Finding the pressure that gives AlBP2 (P-3m1) a target lattice parameter a

The target here is a lattice parameter a of 3.229 Å for AlBP2 (P-3m1), accepted within 0.003 Å. Runs at different values of the pressure are calculated with PBE+D3(BJ) in VASP 6.6.1 until one meets it. Only the settings 2, 4, 6 and 8 GPa can be computed.

At 6 GPa, the first calculation gives 3.190 Å. The current result is too low. Since pressure usually shortens the lattice parameters, the next setting is chosen on the side that corrects this, which is 4 GPa. It gives 3.208 Å. From the last two runs, a linear estimate puts the target at about 1.7 GPa. The run is made at 2 GPa, the nearest available setting, and gives 3.227 Å. With this result inside the tolerance, the workflow stops, having used three runs in total.

All of the runs from the steps above are collected here in the order they were carried out.

```
pressure (GPa)  a (Å)
6               3.190
4               3.208
2               3.227
```